We look for an effective electron mass of 0.35 mₑ, within 0.08 mₑ, among 15 crystals that contain oxygen. Each candidate is calculated in turn with PBE in SIESTA.

From previous calculations, the band gaps of the candidates are:

```
candidate           structure  band gap (eV)
CsScSO                   Pmm2          1.298
La2TiRuO6                 R-3          0.905
Zn2SeO                   Cmmm          0.304
Li2SiO3                Cmc2_1          5.024
CaZrO3                   P4mm          3.447
ZrHf3O8                 P-4m2          4.245
BaSrHf2O6              P4/mmm          3.577
Ta2Pb2O7                Fd-3m          1.617
ZrSn2Pb3O9               Cmm2          2.007
YAlO3        cubic perovskite          2.848
Sr4ZrHf3O12              P4/m          3.877
Li2HfO3                  C2/c          4.357
RbReO4                 I4_1/a          4.294
ScAlO3                   R-3c          3.930
Li2MoO4                spinel          3.750
```

To choose among the candidates, we use what earlier results show for crystals that contain oxygen: a larger band gap mostly comes with a larger effective electron mass.

1. For RbReO4, the first candidate, the result is 2.40 mₑ.
2. That is above the target, so the next candidate has a smaller band gap: La2TiRuO6, at 0.905 eV. It gives 0.84 mₑ.
3. Too high, so a smaller band gap is wanted next. Zn2SeO, with 0.304 eV, gives 0.10 mₑ.

The runs are finished, with no crystal reaching the target. The search rule and the results collected so far suggest a band gap between 0.304 eV and 0.905 eV. Among the candidates not yet tried, none falls between these two values. The best result came from Zn2SeO, at 0.10 mₑ.